Target strain normal to the plane for AlWMo2 (P2/m): search over biaxial strain in the (100) plane

For AlWMo2 (P2/m), the biaxial strain in the (100) plane giving a strain normal to the plane of -0.534 % within 0.100 % is located by calculations with PBEsol in SIESTA. Calculations are available only at the following settings: -1.6, -0.8, +0.8 and +1.6 %.

Run 1 is made at -0.8 % and gives 0.648 %.

It is known that a crystal that is stretched in a plane usually gets thinner across it. As the value was too high, the search moved to +0.8 %, and the result was -0.591 %.

This meets the target within the tolerance. In total, two runs were needed.

An interpolation between runs places exactly -0.534 % at about +0.726 %.